# Screening crystals of three elements for volume per atom

Which of 13 crystals of three elements has a volume per atom of 32.30 Å³, within 0.80 Å³? The volume per atom is calculated with PBE in VASP 6.6.1, one candidate at a time.

Known values of the mean atomic mass for all candidates are given below.

```
candidate,mean atomic mass (u)
HfVC (P3m1),80
V4Cu2O11 (C2/m),30
ZrHfCu2 (Pmma),99
Sc2Te2Se (P-6m2),85
LuScO3 (P2/m),54
ZnSnSb2 (P-4m2),107
Y3Ni2Si3 (Cmcm),59
Mn2PdRh (P4/mmm),80
Zn4TeSe3 (P-43m),78
Zn5SeS4 (R3m),53
Zn2CdTe3 (Imm2),104
Nd5In4Co2 (Pbam),118
TmFe4Ge2 (P4_2/mnm),77
```

The choice among crystals of three elements is guided by earlier results. Within crystals of three elements, a higher mean atomic mass mostly comes with a larger volume per atom.

1. The search starts with Y3Ni2Si3, which gives 18.25 Å³.
2. The result falls short of the target. Zn2CdTe3, whose mean atomic mass is higher at 104 u, follows and gives 31.65 Å³.

The search ends with this crystal, which meets the target of 32.30 Å³ after two runs.